# Zn4SeS3 (Pmm2): determination of the share of Zn replaced by Mg that yields a specified formation energy

The aim is to find the share of Zn replaced by Mg at which the formation energy of Zn4SeS3 (Pmm2) reaches -1.422 eV/atom, within 0.020 eV/atom. This is determined by calculations with r2SCAN in GPAW. Runs can be carried out at 0, 25, 50 and 75 % and at no other settings.

An initial calculation at 25 % resulted in -1.115 eV/atom. Being above the target, this value calls for a second run to show which way to go. At 0 %, -0.964 eV/atom was obtained. A straight line through the last two runs reaches the target at about 76 %. The nearest available setting, 75 %, gave -1.434 eV/atom. This lies within the tolerance, and the search was completed.